## Crystals that contain germanium screened for a given minimum direct gap

This search looked among 14 crystals that contain germanium for one with a minimum direct gap of 0.96 eV, within 0.10 eV, calculating one candidate after another with PBE+U in the unnamed code. Each candidate's mean nearest-neighbour distance, known from previous calculations, is shown in the table below.

```
candidate         mean nearest-neighbour distance (Å)
HfGeO4 (P-42_1m)                               1.9533
TiGeO4 (Cmmm)                                  1.9330
HfGeO4 (Cmmm)                                  1.9596
SiGeO4 (F-43m)                                 1.6354
Si3GeO8 (P4/mmm)                               2.0021
Zr2SiGeO8 (Cmm2)                               1.8897
GeSnO4 (F-43m)                                 1.7701
TiGeO4 (F-43m)                                 1.7618
Li2WGeO6 (P4/m)                                1.9914
ZrGeO4 (Cmmm)                                  1.9635
HfGeO4 (P-4m2)                                 1.9554
Ti3GeO8 (P4/mmm)                               2.0975
Si2GeO6 (C222)                                 1.6376
HfGeO4 (F-43m)                                 1.7840
```

The candidates were ordered using earlier results for crystals that contain germanium: in those, a larger mean nearest-neighbour distance mostly meant a smaller minimum direct gap. For TiGeO4 (F-43m), the first candidate, the minimum direct gap came out as 4.36 eV. This was too high, so a crystal with a larger mean nearest-neighbour distance came next: Ti3GeO8, whose mean nearest-neighbour distance was 2.0975 Å. It gave 0.60 eV. Since the value fell short of the target, Si3GeO8, with its smaller mean nearest-neighbour distance of 2.0021 Å, was taken next, giving 0.89 eV. This one fell within the tolerance and was taken as the result of the search for 0.96 eV.